### Search over pressure for a target minimum direct gap in H3C4S2NO (P-1)

At which pressure does the minimum direct gap of H3C4S2NO (P-1) come to 1.102 eV, within 0.008 eV? Calculations with rVV10 in VASP are used to answer this. The available settings were limited to 0, 0.5, 1 and 1.5 GPa.

At 1.5 GPa, the first run yields 0.953 eV. With the first setting already at the limit of the range and its result too low, every remaining candidate lies on one side. Next in line is 0.5 GPa, with a result of 1.041 eV. According to a straight line through the two latest runs, the target should be met near -0.19 GPa. The nearest setting, 0 GPa, gives 1.106 eV. That run, at 0 GPa, reaches 1.106 eV and so meets the target. In total, three runs were needed.